Here we search for a change in volume per atom of 2.335 %, within 0.100 %, among 14 point defects in crystals that contain molybdenum. Candidates are calculated one at a time with SevenNet-l3i5+D3(BJ) in SevenNet.

Earlier calculations give the distance to the site's neighbours of each candidate, listed in the table below.

| candidate | crystal structure | defect | mean distance to neighbours (Å) |
|---|---|---|---|
| MoTeSe | P-6m2 | Bi-doped, cell of 24 atoms | 2.9796 |
| W3MoS8 | Pmm2 | Sb-doped, cell of 24 atoms | 2.7096 |
| WMoTeS3 | P3m1 | Sb-doped, cell of 24 atoms | 2.8207 |
| WMo3S8 | Pmm2 | P-doped, cell of 24 atoms | 2.4147 |
| MoSnS4 | P-6m2 | Ta-doped, cell of 24 atoms | 2.4655 |
| W2Mo2Se3S5 | P3m1 | Sb-doped, cell of 36 atoms | 2.6953 |
| WMoTe2S2 | P3m1 | P-doped, cell of 24 atoms | 2.4173 |
| WMoSe4 | P-3m1 | In-doped, cell of 36 atoms | 2.7048 |
| Mo4Te4Se3S | P3m1 | Bi-doped, cell of 36 atoms | 2.8870 |
| WMoTeSe3 | P3m1 | Br-doped, cell of 24 atoms | 2.6044 |
| W2Mo2Te3S5 | P3m1 | Bi-doped, cell of 36 atoms | 3.1056 |
| W3MoTe2Se6 | P3m1 | Sb-doped, cell of 36 atoms | 2.7007 |
| Mo2Te3Se | P3m1 | As-doped, cell of 24 atoms | 2.5500 |
| W2Mo2Se7S | Pm | P-doped, cell of 24 atoms | 2.4190 |

To choose the next candidate, we use a trend seen in earlier results for point defects in crystals that contain molybdenum: those with a larger distance to the site's neighbours mostly have a larger change in volume per atom.

1. Our first run is for Bi-doped MoTeSe, which gives 5.144 %.
2. The result is above the target. We therefore pick a crystal with a smaller distance to the site's neighbours, Br-doped WMoTeSe3 (2.6044 Å), and get 0.590 %.
3. A straight line through the last two results puts the target at a distance to the site's neighbours of about 2.7482 Å. Of the remaining candidates, Sb-doped W3MoS8 (2.7096 Å) comes nearest, and it gives 2.516 %.
4. A linear estimate gives a distance to the site's neighbours of about 2.6997 Å for the target. The nearest remaining candidate is Sb-doped W3MoTe2Se6 (2.7007 Å), which gives 0.578 %.
5. That is too low, so the next candidate should have a larger distance to the site's neighbours: In-doped WMoSe4, with 2.7048 Å. It gives 2.376 %.

We have found it: In-doped WMoSe4, with 2.376 %, after five runs.